Which of 13 crystals that contain indium has a minimum direct gap of 2.380 eV, within 0.080 eV? This was determined by calculating the minimum direct gap of one candidate at a time in VASP with PBEsol.

The mean atomic mass is already known for every candidate and is listed below.

| candidate | mean atomic mass (u) |
|---|---|
| AlIn4P5 (R3m) | 64.11 |
| AlInAsP (Cm) | 61.92 |
| Al3InSbP3 (Pmm2) | 51.31 |
| InNi2SbO6 (R3) | 45.00 |
| Al5In2N7 (I-4m2) | 33.04 |
| Ga2In3N5 (C2/m) | 55.39 |
| Al2Ga3InN6 (R3) | 38.50 |
| Al4GaInSb6 (P3m1) | 85.25 |
| AlInC3N6 (R3c) | 23.81 |
| AlInS3 (P6_3/mmc) | 47.60 |
| VInSi2O8 (I-4m2) | 29.16 |
| Ga5InAs3P3 (Cm) | 65.09 |
| Al5InN6 (P4/mmm) | 27.81 |

Among crystals that contain indium, minimum direct gap mostly falls as mean atomic mass rises according to earlier results. This trend was used to pick the next candidate.

1. Starting with InNi2SbO6, a value of 0.234 eV is found.
2. The value is too low. A candidate with a lower mean atomic mass, AlInC3N6 at 23.81 u, was calculated next and yields 2.352 eV.

The search therefore stops here, since this is the crystal that was sought.